What biaxial strain in the (001) plane brings the density of ZnCdGe4O10 (Amm2) to 5.806 g/cm³, within 0.005 g/cm³? This was settled by calculations with PBEsol, using GPAW. The settings at which runs are possible are limited to -2.4, -1.6, -0.8 and 0 %.

The first run, at 0 %, gave 5.773 g/cm³.

Because the result so far was too low and stretching a crystal usually lowers its density, -0.8 % was chosen next. It gave 5.808 g/cm³.

With this result the target of 5.806 g/cm³ is reached within the tolerance, and the search was ended after two runs.